Calculations at the MACE-MPA-0 level with MACE 0.3.16 were used to find the strain along [1-100] under uniaxial stress for which the uniaxial stress of MoN (NiAs type) equals 5.162 GPa to within 1.000 GPa. No runs are possible at settings other than -2, -1, +1 and +2 %.

A value of -5.430 GPa resulted from the initial run at -1 %. The value obtained so far was too low. Since more stretching needs more tensile stress, the search moved to +1 %, which gave 5.013 GPa. The deviation from the target of 5.162 GPa is smaller than the tolerance, and the search was stopped at this point.